## Which number of layers gives WSe2 (P6_3/mmc) the wanted band gap

At which number of layers does the band gap of WSe2 (P6_3/mmc) reach 1.307 eV, within 0.030 eV? LDA calculations in GPAW answer this. Structures come from a prior relaxation with rev-vdW-DF2. Calculations are available only at 1, 2, 3 and 5 layers.

Run one, at 3 layers: 1.116 eV. This is too low, and a single run does not show which way to go. A second run at 1 layer gives 1.614 eV. The target sits between the runs at 1 layer and 3 layers. The run at 2 layers in between gives 1.297 eV. The result lies close enough to 1.307 eV, within the tolerance, and the search is complete.

All runs described above are listed below in the order they were made.

<table>
<tr><th>layers</th><th>band gap (eV)</th></tr>
<tr><td>3</td><td>1.116</td></tr>
<tr><td>1</td><td>1.614</td></tr>
<tr><td>2</td><td>1.297</td></tr>
</table>